### Selecting from crystals of space group P3m1 by bulk modulus

This record asks which of 12 crystals of space group P3m1 has a bulk modulus of 29.4 GPa, to within 2.0 GPa. The bulk modulus is calculated for one candidate at a time with PET-OMat-S+D3(BJ) in UPET.

The table below lists the mean nearest-neighbour distance of each candidate, taken from earlier calculations.

| candidate | mean nearest-neighbour distance (Å) |
|---|---|
| ZnCdTe2 | 2.70 |
| Sn4SeS7 | 2.60 |
| GaIn3Te2S2 | 2.65 |
| SiSnC2 | 1.97 |
| Ga8Te2Se3S3 | 2.46 |
| GaIn3Te4 | 2.76 |
| Zr3HfSe7S | 2.66 |
| Ga5InP6 | 2.38 |
| Ga4Te3S | 2.53 |
| Si6GeSn5 | 2.48 |
| Zn2Hg2TeSe2S | 2.50 |
| Cd3TeSeS | 2.64 |

Earlier results for crystals of space group P3m1 show that those with a larger mean nearest-neighbour distance mostly have a lower bulk modulus, and this guided the choice of candidates.

Sn4SeS7 is calculated first and gives 36.2 GPa.

Too high. Moving to a larger mean nearest-neighbour distance, the search takes GaIn3Te2S2, at 2.65 Å, which returns 28.9 GPa.

This crystal meets the target within the tolerance, and the search finished after two runs.